The question considered here is which of 11 crystals that contain iridium reaches a density of states near the Fermi level of 1.092 states/eV per atom to within 0.040 states/eV per atom. Calculations in VASP 6.6.1 with LDA address it, candidate by candidate. The crystal structures used in these calculations had previously been relaxed with r2SCAN.

For all candidates, the mean atomic mass is known in advance and is given below.

| candidate | structure | mean atomic mass (u) |
|---|---|---|
| NbRhIr2 | P4/mmm | 145 |
| IrO2 | I4_1/amd | 75 |
| CoIrSiGe | P2_1 | 88 |
| CeIr5 | P6/mmm | 184 |
| Ir4W | I4/m | 191 |
| IrSi2 | fluorite | 83 |
| IrO2 | rutile | 75 |
| IrRu5WMo | Amm2 | 122 |
| Al3Ir | R-3m | 68 |
| LaIr5 | P6/mmm | 183 |
| IrRu | R-3m | 147 |

Earlier results for crystals that contain iridium show that those with a higher mean atomic mass mostly also have a higher density of states near the Fermi level. This tendency guides the choice of candidates here. The first candidate is IrSi2, with a density of states near the Fermi level of 0.346 states/eV per atom. The result is below the target, which points to a crystal with a higher mean atomic mass. For LaIr5, with a mean atomic mass of 183 u, the value obtained is 1.325 states/eV per atom. Linear estimation from the two latest results indicates a mean atomic mass of about 159 u. Of those remaining, IrRu (147 u) is the nearest, and it gives 0.916 states/eV per atom. The guiding rule, applied to the results gathered so far, confines the mean atomic mass of the wanted crystal to the range from 147 u to 183 u. No candidate that remains untried lies in that range, and the search accordingly concludes after three runs. Of the crystals examined, IrRu came closest, with 0.916 states/eV per atom.